The goal is the biaxial strain in the (001) plane at which CdGe2SnO7 (C2) has a volume per atom of 13.027 Å³, to within 0.020 Å³. Each run uses MACE-MPA-0+D3(BJ) in MACE. The available settings are -2.4, -1.6, -0.8 and 0 %. No others can be computed.

We start at −1.6 % and get 12.932 Å³. The result is too low, and stretching a crystal usually gives it more volume. So −0.8 % is the next setting. It yields 13.034 Å³. This meets the target, 13.027 Å³, within the tolerance. The search took two runs. For exactly 13.027 Å³, interpolation suggests about −0.855 %.